Biaxial strain in the (001) plane needed for a target in-plane stress of Ti3MoSi3Ge (Pmm2)

Task: set the biaxial strain in the (001) plane so that the in-plane stress of Ti3MoSi3Ge (Pmm2) is 3.93 GPa, within 0.40 GPa. Method: PBEsol. Program: GPAW. The available settings are -2.4, -1.2, +1.2 and +2.4 %. No other setting can be run.

First run at +1.2 %. Result: 2.08 GPa.

The value so far is too low. Since more stretching needs more tensile stress, the next setting is +2.4 %. It gives 4.14 GPa.

This lies within the tolerance. The search is complete after two runs.